We want to find the biaxial strain in the (001) plane at which Si5Sn2Pb (Pm) has a density of 4.452 g/cm³, give or take 0.010 g/cm³. The runs use PBE in VASP 6.6.1. We can run the calculation at 0, +1.2, +2.4 and +3.6 %, and at no other setting.

Our starting point is 0 %, which gives 4.617 g/cm³. The result so far is too high, and stretching a crystal usually lowers its density. On that basis the search continues with +1.2 %, which returns 4.533 g/cm³.

A straight line through the last two runs reaches the target at about +2.4 %. The nearest available setting is +2.4 %, which gives 4.450 g/cm³. This is within the tolerance, so the search ends here.